Which of 9 crystals that contain molybdenum has a longitudinal speed of sound of 6.3 km/s, within 0.1 km/s? The longitudinal speed of sound is calculated for one candidate at a time with PET-OMat-S in UPET.

For each candidate, the table lists the volume per atom obtained in earlier calculations.

```json
[
  {"candidate": "Ta5Mo3", "structure": "R32", "volume per atom (Å³)": 17.6},
  {"candidate": "Ni5IrWMo", "structure": "Amm2", "volume per atom (Å³)": 12.4},
  {"candidate": "Ti3Cu2Mo", "structure": "P-3m1", "volume per atom (Å³)": 14.9},
  {"candidate": "K2ZrMoO6", "structure": "P4/mmm", "volume per atom (Å³)": 13.6},
  {"candidate": "VMo3N4", "structure": "P-3m1", "volume per atom (Å³)": 9.8},
  {"candidate": "HfTi2MoO8", "structure": "P2", "volume per atom (Å³)": 12.8},
  {"candidate": "Cr3Ga2Mo3", "structure": "R32", "volume per atom (Å³)": 13.7},
  {"candidate": "Ta2WMo3C3N3", "structure": "P31m", "volume per atom (Å³)": 10.4},
  {"candidate": "TiMoGe", "structure": "P3m1", "volume per atom (Å³)": 16.8}
]
```

A guide for the search comes from earlier results for crystals that contain molybdenum. Within this group, a larger volume per atom mostly goes with a lower longitudinal speed of sound. Starting with Ta5Mo3, the calculated longitudinal speed of sound is 4.7 km/s. Since the value is too low, the next crystal should have a smaller volume per atom. The choice is Cr3Ga2Mo3, at 13.7 Å³, and it yields 6.3 km/s. The deviation is within the tolerance. The crystal sought has therefore been found after two runs.